### Picking a crystal with a set density from crystals of space group P-3m1

Here the task is to pick, out of 9 crystals of space group P-3m1, one whose density is 7.65 g/cm³, within 0.30 g/cm³. Each candidate is run separately with PBE in VASP 6.6.1.

The table lists the known mean atomic mass for each candidate.

```
candidate,mean atomic mass (u)
MgCu2SiO4,30.43
HgSn2Te2Se,128.70
MgSn2Se2S,75.29
LiAgGe2B2,46.95
Pb6SeS5,123.54
Ti2InS3,51.12
LuYO3,62.37
Ni3AuSn2,101.74
Ru5Mo,100.22
```

Among crystals of space group P-3m1, a higher mean atomic mass mostly goes with a higher density, at least in earlier results. That is a useful guide here.

1. I began with Ru5Mo and got a density of 11.80 g/cm³.
2. Too high. Moving to a lower mean atomic mass, the next candidate is LiAgGe2B2 at 46.95 u, giving 5.29 g/cm³.
3. The last two results, joined by a straight line, reach the target at a mean atomic mass of about 66.26 u. So next is LuYO3, with 62.37 u, giving 7.84 g/cm³.

This crystal matches 7.65 g/cm³ within tolerance, which ends the search.